The task is to find, among 11 crystals of two elements, one whose minimum direct gap is 8.716 eV within 0.200 eV. Calculations use PBEsol in GPAW, one crystal at a time. Structures were relaxed beforehand with rev-vdW-DF2.

Each candidate's mean atomic mass is known beforehand, as listed below.

| candidate | structure | mean atomic mass (u) |
|---|---|---|
| PbO | P4/nmm | 112 |
| BN | zinc blende | 12 |
| InI | Cmcm | 121 |
| BN | Fmm2 | 12 |
| PbBr2 | P6_3mc | 122 |
| BN | P-6m2 | 12 |
| WTe2 | P6_3/mmc | 146 |
| BN | rock salt | 12 |
| GeTe | rock salt | 100 |
| GeTe | Pnma | 100 |
| PbSe | rock salt | 143 |

Earlier results show a pattern for crystals of two elements. Those with a higher mean atomic mass mostly have a smaller minimum direct gap, which guides the next pick.

The first candidate is InI. Its minimum direct gap comes out at 1.121 eV. That is too low, so a crystal with a lower mean atomic mass is next: BN (zinc blende), at 12 u. It gives 8.758 eV. This is the crystal that was sought, and the search ends.